Finding the strain along [001] under uniaxial stress that gives Si3GeSn2N8 (Pm) the wanted transverse strain

We searched for the strain along [001] under uniaxial stress that brings the transverse strain of Si3GeSn2N8 (Pm) to 0.606 % within 0.060 %, calculating each setting with r2SCAN in VASP. The available runs are restricted to -2.4, -1.2, +1.2 and +2.4 %, and intermediate settings were not computed.

The search began at -1.2 %, where the value is 0.280 %.
Given that a crystal that is stretched in one direction usually shrinks across it, a value that is too low points toward -2.4 %, and the run there gave 0.579 %.
This lies within the tolerance around the target of 0.606 %, so the search ends after two runs.